Among 11 crystals that contain tellurium, we look for one whose mean nearest-neighbour distance equals 2.67 Å, within 0.02 Å, calculating one candidate after another with PBE in VASP.

The following table gives the mean atomic mass of the candidates, known before the search.

| candidate | mean atomic mass (u) |
|---|---|
| MoTeSe6 (P4/mmm) | 87 |
| Cd5Te2Se3 (Imm2) | 105 |
| Cd7Te5Se2 (R3m) | 113 |
| GaInCu2Te4 (I-4) | 103 |
| Cd2HgTe3 (C222_1) | 135 |
| Mg2Te3C2O3 (C2) | 50 |
| CaHfTe3 (Pnma) | 120 |
| GeBi2Te2Se2 (Imm2) | 129 |
| HfSi2GeTe8 (P3m1) | 111 |
| CaZnTe2 (R-3m) | 90 |
| MoTeBr2N2 (P-6m2) | 69 |

For crystals that contain tellurium, earlier results indicate that the mean atomic mass and the mean nearest-neighbour distance mostly rise together. The search therefore picks candidates by their mean atomic mass. For the first candidate, CaZnTe2, the calculation yields a mean nearest-neighbour distance of 3.00 Å. Too high, so we turn to MoTeBr2N2, whose mean atomic mass of 69 u is lower. It gives 2.37 Å. A straight line through the last two results puts the target at a mean atomic mass of about 79 u. Of the remaining candidates, MoTeSe6 comes nearest (87 u) and gives 2.50 Å. No untried candidate has mean atomic mass between 87 u and 90 u, which is where the results and the search rule place the wanted crystal. The search therefore ends here. The closest value comes from MoTeSe6, with 2.50 Å.